The task was to find, by calculation with SevenNet-0+D3(BJ) in SevenNet 0.13.0, the biaxial strain in the (100) plane at which BaSrZr2O6 (Amm2) has a strain normal to the plane of 0.88 % within 0.10 %. Keep in mind that we can run it at -2, -1, +1 and +2 %, and at no other setting.

The first run, at +2 %, gave -1.08 %. The value so far is too low. Since a crystal that is stretched in a plane usually gets thinner across it, the next setting belongs on the side that corrects this, so I tried -1 %, which gives 0.55 %. A linear estimate from the last two runs gives about -1.6 %. The next run was therefore at -2 %, the nearest available setting, with a result of 1.14 %. The two neighbouring settings -2 % and -1 % give results on either side of 0.88 %, and neither is within the tolerance. The better of them is -2 %, with 1.14 %. A straight line between the two results meets the target at about -1.6 %, which falls between the available settings.